Target: a density of 6.450 g/cm³ for Zr2HfTiO8 (Pm), with a tolerance of 0.006 g/cm³. The setting to vary is the biaxial strain in the (010) plane, and the calculations use MACE-MPA-0 in MACE. The settings available for the runs are -1.5, -1, -0.5 and 0 %, and no others.

At 0 %, the first result is 6.332 g/cm³. The current value is too low. From physics, stretching a crystal usually lowers its density. That points us to -1 %, and the run gives 6.411 g/cm³. Following a straight line through the two latest results, the target should lie near -1.49 %. The run at -1.5 %, the nearest setting, gives 6.451 g/cm³. That result is close enough to the target of 6.450 g/cm³, and we stop after three runs.